### A search over the biaxial strain in the (110) plane for the in-plane stress of Ni3Si (Cu3Au type)

Using PBEsol as run in the unnamed code, calculations are performed for Ni3Si (Cu3Au type) at several values of the biaxial strain in the (110) plane until its in-plane stress lies within 0.900 GPa of -9.320 GPa. Only the settings -2, -1, +1 and +2 % are available for the runs.

The search begins at -1 %, where the result is -4.695 GPa. More stretching needs more tensile stress, as is known from physics. With the current value too high, this fixes the side on which the next setting lies, and -2 % was therefore run. Its result was -9.583 GPa. With this result the target of -9.320 GPa is met within the tolerance, and the search ends.